The target is a maximum zone-centre phonon frequency without LO shift of 543.86 cm⁻¹, within 20.00 cm⁻¹. There are 11 crystals that contain aluminium to choose from. Candidates are calculated one by one, using MACE-MPA-0 in MACE 0.3.16.

Each candidate comes with a known mean atomic mass. The values are listed here.

```
candidate   structure  mean atomic mass (u)
LaSc2AlO6       P-3m1                  35.2
YAlCo3Si     P6_3/mmc                  53.5
Zn3Al2SnO8         Cm                  35.5
Al5Ni            R-3c                  32.3
Al7Ir3WMo        P312                  87.1
AlCu2Ag          P4mm                  65.5
CrAlFeSb         P2_1                  64.1
Al3Ir2          P-3m1                  93.1
ZnAlSeN           R3m                  46.3
Al2CO           P-4m2                  20.5
AlGaCu2O4        P2/m                  36.0
```

Earlier results cover crystals that contain aluminium. In them, the maximum zone-centre phonon frequency without LO shift is mostly lower where the mean atomic mass is higher. This helps decide which candidate to try. The first calculation is for AlGaCu2O4. It gives a maximum zone-centre phonon frequency without LO shift of 670.17 cm⁻¹. That is too high. So the next crystal should have a higher mean atomic mass. The choice is YAlCo3Si, with a mean atomic mass of 53.5 u. It gives 436.96 cm⁻¹. A linear estimate from the last two results gives a mean atomic mass of about 45.5 u. ZnAlSeN is nearest among those left. Its mean atomic mass is 46.3 u, and it gives 548.85 cm⁻¹. The value lies within the tolerance. The crystal we wanted has been found.